Finding the biaxial strain in the (0001) plane that gives Si3As3N (P6_3/m) the wanted volume per atom

Goal: find the biaxial strain in the (0001) plane at which the volume per atom of Si3As3N (P6_3/m) is 19.944 Å³, give or take 0.050 Å³. The calculations are done with r2SCAN in VASP. The available settings are -1.5, 0, +1.5 and +3 %, and no others can be run.

We start at 0 % and get 20.293 Å³.

The value so far is too high. Since stretching a crystal usually gives it more volume, the next setting to try is -1.5 %, and it gives 19.974 Å³.

This falls inside the tolerance, so the search is finished.